Target mean nearest-neighbour distance of C (diamond): scan over biaxial strain in the (110) plane

The question was at which biaxial strain in the (110) plane the mean nearest-neighbour distance of C (diamond) would come to 1.4894 Å, with a tolerance of 0.0030 Å. Calculations with LDA in CP2K 2026.2 were used to answer it. Only the settings -3, -1.5, 0, +1.5 and +3 % were accessible to the calculations.

At 0 %, the first calculation gave 1.5303 Å.

The next setting followed from physics: stretching a crystal usually moves its atoms apart. As the value was too high, we ran −3 %, which gave 1.4879 Å.

This was close enough to the target, and we stopped the search at that point.